# Matching a required longitudinal speed of sound within a set of crystals that contain phosphorus

Here the search runs over 12 crystals that contain phosphorus. The aim is a longitudinal speed of sound of 4.83 km/s, within 0.10 km/s, and each candidate is calculated separately with PET-OMAD-S+D3(BJ) in UPET 0.3.1. The table below lists the volume per atom of each candidate, as known from earlier calculations.

```
candidate	structure	volume per atom (Å³)
AlGaIn2As2P2	Fmm2	23.3
Ga5As2P3	Imm2	20.5
Al4GaP5	Cm	19.9
Al3GaAs2P2	Pm	21.0
Al4B4SbAsP6	Imm2	16.3
GaInAsP	Pmm2	23.3
InPS4	I-4	22.1
Al2AsP	P-4m2	21.1
Ga2AsP	P-4m2	20.7
Ga6As5P	P3m1	21.5
In4SbAs2P	P-42m	28.1
Al5In2As6P	Cm	23.2
```

In earlier results for crystals that contain phosphorus, the crystals whose volume per atom is larger mostly have a longitudinal speed of sound that is lower. This trend guides the choice.

1. We begin with Al3GaAs2P2 and obtain 6.04 km/s.
2. Too high. Following the rule of thumb, we choose AlGaIn2As2P2, whose volume per atom of 23.3 Å³ is larger, and find 4.85 km/s.

The result meets the target of 4.83 km/s within the tolerance, and this crystal is the one sought.